### Screening crystals that contain tantalum by minimum direct gap

Search over 9 crystals that contain tantalum for a minimum direct gap of 2.085 eV, within 0.100 eV. One PBEsol calculation per candidate, run in Quantum ESPRESSO 7.5. The calculations used structures previously relaxed with LDA. The mean atomic mass is already known for every candidate:

```
candidate         mean atomic mass (u)
TaNO (P2_1/c)                    70.32
Ta2O5 (Pbam)                     63.13
NaTaSeS (P-6m2)                  78.74
TaNbB2O8 (I-4m2)                 35.29
K2TaNbO6 (Fm-3m)                 44.80
TaNbN2 (Imm2)                    75.47
Li2TaVO6 (R3)                    34.18
Li2TaSbO6 (R3)                   41.26
Li2TaNbO6 (R3)                   38.37
```

Among crystals that contain tantalum, a higher mean atomic mass has mostly gone with a smaller minimum direct gap in earlier results. The search uses this to pick candidates.

TaNbN2 is calculated first and gives 0.670 eV. Below target. Next is Li2TaSbO6, with a lower mean atomic mass of 41.26 u: 3.678 eV. From the last two results on a straight line, the target lies at about 59.38 u in mean atomic mass. The run on Ta2O5 (63.13 u) gives 3.033 eV. Too high. TaNO, whose mean atomic mass is 70.32 u, is higher in mean atomic mass and gives 2.111 eV. This crystal matches the target within the tolerance, which ends the search after four runs.